The biaxial strain in the (0001) plane at which the volume per atom of Zn2CdHgS4 (P3m1) equals 22.81 Å³, to within 0.04 Å³, is found by calculations in VASP with r2SCAN. Runs can be carried out at 0, +1, +2 and +3 % and at no other setting.

First run: +2 %, result 23.12 Å³. The last result is too high, and stretching a crystal usually gives it more volume. Accordingly, 0 % is tried next. It yields 22.54 Å³. The linear estimate from the last two runs is about +0.9 %. The next run is at the nearest setting, +1 %, and gives 22.83 Å³. The tolerance is met, so no further run is needed.